**How the in-plane stress of NbAs (I4_1md) depends on biaxial strain in the (001) plane**

The target is an in-plane stress of −6.4 GPa for NbAs (I4_1md), within 0.6 GPa. I varied the biaxial strain in the (001) plane and calculated each setting with PBEsol in VASP 6.6.1. Any run would have to use one of -2, -1, +1 and +2 %.

The first run, at −1 %, gives −3.2 GPa. The current value is too high. The relevant fact here is that more stretching needs more tensile stress. Following it, the next setting is −2 %. That run gives −6.5 GPa. That is within the tolerance, so the search stops here.